### Screening films with (001) faces for a target ionisation energy

This search looks among 12 films with (001) faces for one whose ionisation energy is 5.077 eV within 0.100 eV, calculating candidates one by one with PBEsol in ABINIT. For each candidate, the band gap has already been calculated, and these values are collected in the following table.

```
candidate,crystal structure,film,band gap (eV)
CsI(001),–,"8 Å, Cs at the surface",4.0
KI(001),–,"8 Å, K at the surface",3.8
AlN(001),rock salt,4.0 Å,3.0
CaO(001),–,"14 Å, Ca at the surface",3.1
Si(001),diamond,"9.5 Å, H-capped",1.2
ZrHfO4(001),P2_1/c,5.4 Å,3.6
TlI(001),–,"8 Å, Tl at the surface",3.0
BaTiS4(001),C2/c,11.1 Å,1.2
ScInN2(001),I4_1/amd,9.1 Å,0.3
CaS(001),rock salt,8.5 Å,2.4
LiAlO2(001),P4_12_12,6.3 Å,3.8
SrCa2O3(001),–,"14 Å, Sr at the surface",2.0
```

Among films with (001) faces, a larger band gap has mostly gone with a higher ionisation energy in earlier results, which helped direct the search.

The first calculation, for CaS(001), yields 4.838 eV.

The value falls short of the target, so the next candidate has a larger band gap. This is AlN(001), with 3.0 eV, and it gives 5.032 eV.

The search thus ends with this crystal as the one that was sought.